The search covers 13 bismuth-doped crystals and looks for a substitution energy of 5.8 eV ± 0.3 eV. Each candidate gets its own PBE calculation in VASP 6.6.1. Each candidate already has a calculated change in volume per atom. The values are these:

| candidate | crystal structure | defect | change in volume (%) |
|---|---|---|---|
| Si3GeSn2N8 | Pm | Bi-doped, cell of 28 atoms | 7.4 |
| GeSb4Te4 | P-3m1 | Bi-doped, cell of 36 atoms | 0.5 |
| SiGeSn2O8 | Cmm2 | Bi-doped, cell of 24 atoms | 3.4 |
| SnSe2 | I4_1/amd | Bi-doped, cell of 24 atoms | 1.3 |
| ZnHgTeSe | Pmm2 | Bi-doped, cell of 32 atoms | 0.4 |
| ZnSnAs2 | P-4m2 | Bi-doped, cell of 32 atoms | 4.2 |
| Ag3AsS4 | P-43m | Bi-doped, cell of 32 atoms | 2.6 |
| LaSbTe | P4/nmm | Bi-doped, cell of 24 atoms | 0.6 |
| Mg3Zn5O8 | Imm2 | Bi-doped, cell of 32 atoms | 4.0 |
| SiO2 | P4_2/mnm | Bi-doped, cell of 24 atoms | 11.6 |
| ZrHfCN | P4/mmm | Bi-doped, cell of 32 atoms | 2.6 |
| Li2PtSb | F-43m | Bi-doped, cell of 32 atoms | 1.3 |
| GeSn2Te2S | P3m1 | Bi-doped, cell of 24 atoms | 2.4 |

For bismuth-doped crystals, earlier results link a larger change in volume per atom to a higher substitution energy in most cases. The search uses this to pick candidates.

The candidate Bi-doped Ag3AsS4 goes first and gives 0.1 eV.

The result falls short of the target. We move to a larger change in volume per atom and pick Bi-doped Si3GeSn2N8 (7.4 %), which gives 5.9 eV.

The result matches the target of 5.8 eV within the tolerance. This is the crystal the search looks for.